Suppose we want a crystal with a linear thermal expansion coefficient at 300 K of 36.5 ×10⁻⁶/K, give or take 1.0 ×10⁻⁶/K, among 10 crystals with the rock-salt structure. We calculate the linear thermal expansion coefficient at 300 K of the candidates one by one with PBEsol, using Quantum ESPRESSO. Earlier calculations already give the shear modulus of each candidate, as listed in the following table.

```
candidate	shear modulus (GPa)
KF	18
RbF	14
SrO	60
SrTe	22
CsF	11
SrSe	29
SnSb	29
SrS	35
MgO	125
ZrC	172
```

For crystals with the rock-salt structure, earlier results show that the shear modulus and the linear thermal expansion coefficient at 300 K mostly move in opposite directions, so that a higher shear modulus goes with a smaller linear thermal expansion coefficient at 300 K. We used this trend to pick the next candidate.

First we calculate SrO, which gives 12.8 ×10⁻⁶/K. That lies below the target, so we move to RbF, which has a lower shear modulus of 14 GPa. The calculation gives 34.7 ×10⁻⁶/K. The result is below the target. Following the rule of thumb, we turn to a lower shear modulus and try CsF (11 GPa), which gives 36.1 ×10⁻⁶/K. This crystal fulfils the target of 36.5 ×10⁻⁶/K. It is the one we were looking for, found after three runs.